This section shows how to search a set of 8 sheets that contain selenium for an electron affinity of 4.190 eV, within 0.030 eV. The electron affinity of each candidate is calculated in turn with PBEsol+D3(BJ) in VASP. Before these calculations were made, the structures were relaxed with PBE+D3(BJ).

The following table gives the band gap for every candidate. These values were obtained in earlier calculations.

| candidate | form | band gap (eV) |
|---|---|---|
| In2SeS | 2 layers | 1.188 |
| As4Se3S3 | single layer | 0.814 |
| GeAsSe | 2 layers | 1.599 |
| Sb2TeSeS | 3 layers | 0.470 |
| InSe | single layer | 1.615 |
| GaSe | 3 layers | 1.138 |
| SnSeS | 2 layers | 0.805 |
| Bi3SbTe3Se3 | 2 layers | 0.357 |

It helps to know a trend seen in earlier results for sheets that contain selenium: a larger band gap usually comes with a smaller electron affinity. We rely on this trend when picking candidates. For the first run we choose GeAsSe, and obtain 4.004 eV. We are below the target, so we look for a smaller band gap. The choice falls on GaSe, with 1.138 eV, which gives 4.180 eV. Since the value lies within the tolerance, this is the crystal we set out to find. In total the search required two runs.